**Finding the biaxial strain in the (100) plane that gives Ti2Ta2NbC5 (C2/m) the density I want**

Which biaxial strain in the (100) plane brings the density of Ti2Ta2NbC5 (C2/m) to 9.05 g/cm³, within 0.01 g/cm³, can be answered with PBE calculations in GPAW 26.7.0, and that is what was done here. Only 0, +0.75, +1.5 and +2.25 % are available as settings for the runs.

The search begins at 0 %, which gives 9.35 g/cm³. The value so far is too high, and since stretching a crystal usually lowers its density, the next setting to try is +1.5 %, which gives 9.15 g/cm³. Drawing a straight line through the two most recent points puts the target near +2.25 %, so the next run is at +2.25 %, the closest setting available, and it yields 9.05 g/cm³. This is close enough to the target of 9.05 g/cm³, and the search ends after three runs.